The following runs, performed with PBEsol in FLEUR MaX-R8.1, seek the pressure that brings the band gap of BaO (NiAs type) to 2.445 eV, with a tolerance of 0.010 eV. The calculations start from structures that had already been relaxed at the HSE06 level. Calculations are available only at the following settings: 0, 4, 8, 12 and 16 GPa.

The first run, at 12 GPa, gives 2.295 eV.

The result lies below the target. To establish the direction of the trend, a second run is performed at 16 GPa, with the result 2.241 eV.

A linear estimate based on the last two results places the target near 0.9 GPa. The closest setting that can be used is 0 GPa, and it yields 2.443 eV.

This lies within the tolerance around the target of 2.445 eV, and the search ends after three runs.